One at a time, candidates from 12 crystals that contain indium are calculated with PBEsol in VASP 6.6.1 until one shows a mean nearest-neighbour distance of 3.19 Å, within 0.04 Å.

The following table gives the known mean atomic mass of every candidate.

| candidate | mean atomic mass (u) |
|---|---|
| Al5InSb6 (Pm) | 81.7 |
| ZnIn2SnO4 (P-3m1) | 59.7 |
| YIn (CsCl type) | 101.9 |
| Ga4InP5 (R3m) | 54.9 |
| AlGaIn4As5P (Cm) | 80.1 |
| YIn2Cu3O6 (C2/m) | 50.4 |
| LiTbIn (half-Heusler) | 93.6 |
| Al2GaIn3N6 (Cm) | 46.0 |
| Al2In2SbAs5 (R3m) | 78.0 |
| AlGaIn2Sb2As2 (Pc) | 90.0 |
| Ga3InB2As6 (P3m1) | 66.3 |
| In4Ag6AuPd (Cm) | 117.5 |

For crystals that contain indium, previous results indicate that the mean nearest-neighbour distance is mostly larger where the mean atomic mass is higher. The search uses this to select candidates.

Ga4InP5 is taken first, with a result of 2.37 Å. This is too low, so a crystal with a higher mean atomic mass comes next: YIn, with a mean atomic mass of 101.9 u. It gives 3.21 Å. With this result the search is complete after two runs, and this crystal is the one sought.